### Searching crystals that contain tin for a target mean nearest-neighbour distance

Using PBE+D3 in CP2K, I calculate the mean nearest-neighbour distance of 11 crystals that contain tin one at a time until one gives 2.0982 Å within 0.0300 Å. Below, the candidates are listed with their known mean atomic mass.

| candidate | structure | mean atomic mass (u) |
|---|---|---|
| Ca4SnAs | I4mm | 58.99 |
| SnO2 | P6_3mc | 50.24 |
| Ge5Sn3 | P3m1 | 89.91 |
| CuAuSn2 | Pnnm | 124.48 |
| Li2Sn2C3 | R3m | 41.05 |
| Cu2SnPbTe4 | I-4 | 120.43 |
| La6ZnSnC2 | P4/mmm | 104.16 |
| Si2GeSnO8 | P2/m | 31.29 |
| Sn2PbC3 | P3m1 | 80.11 |
| BaSnO3 | cubic perovskite | 60.81 |
| Sr6GeSnO2 | Pmma | 74.91 |

In earlier results for crystals that contain tin, the mean nearest-neighbour distance mostly rises with the mean atomic mass, so a higher mean atomic mass points to a larger mean nearest-neighbour distance. I picked candidates on that basis.

I start with BaSnO3, whose mean nearest-neighbour distance comes out at 2.2743 Å.

The result is too high. I move to a lower mean atomic mass and try Li2Sn2C3 (41.05 u), which gives 2.1762 Å.

That is too high, so I take a crystal with a lower mean atomic mass next: Si2GeSnO8, with 31.29 u. It gives 1.8343 Å.

The search ends here with no match. Judging by what I have computed and by the rule I followed, the mean atomic mass should lie between 31.29 u and 41.05 u. Among the candidates I have not yet tried, none lies there. Of all the crystals I did compute, Li2Sn2C3 came closest, with 2.1762 Å.